# A search for a set formation energy across crystals that contain aluminium

Goal: pick, from 10 crystals that contain aluminium, a crystal with a formation energy of -0.19 eV/atom within 0.01 eV/atom. The formation energy comes from BLYP+D3(BJ) runs in SIESTA, one candidate at a time. The following table gives the volume per atom of the candidates, taken from earlier calculations.

| candidate | structure | volume per atom (Å³) |
|---|---|---|
| AlIn3AsP3 | Aem2 | 25.24 |
| AlGa3TlSb5 | R3m | 30.93 |
| AlInSbAs | Pmm2 | 28.72 |
| Al2In6SbAsP6 | Cm | 25.95 |
| AlGa3TlP5 | R3m | 21.93 |
| AlGa3TlN5 | R3m | 12.70 |
| AlGa3TlAs5 | R3m | 24.71 |
| Al2In2BiSbAs2 | Pmm2 | 29.47 |
| AlInBiAs | Pmm2 | 30.21 |
| AlIn3SbP3 | Aem2 | 26.65 |

Within crystals that contain aluminium, a larger volume per atom mostly means a higher formation energy, as earlier results show. This trend steers the selection.

We start with AlInSbAs, which gives -0.26 eV/atom. Below target. Next comes AlGa3TlSb5, with a larger volume per atom (30.93 Å³), and the result is -0.05 eV/atom. From the last two results, a linear estimate gives a volume per atom of about 29.46 Å³. The closest candidate left is Al2In2BiSbAs2 (29.47 Å³), which gives -0.19 eV/atom. That value meets the target, which identifies this crystal and ends the search.